## Search over pressure for a chosen change in volume per atom of GaN (zinc blende)

For GaN (zinc blende) we search for the pressure that gives a change in volume per atom of −0.974 % within 0.100 %. Each run is an r2SCAN calculation in GPAW. The setup allows runs at 2, 4, 6 and 8 GPa and at nothing in between.

A first calculation at 6 GPa yields −2.612 %. Too low, but one point says nothing about the direction. A second run at 4 GPa gives −1.784 %.

Drawing a straight line through the last two points puts the target near 2.0 GPa. So we go to 2 GPa, which gives −0.915 %. This is close enough to the target of −0.974 %, and the search stops after three runs.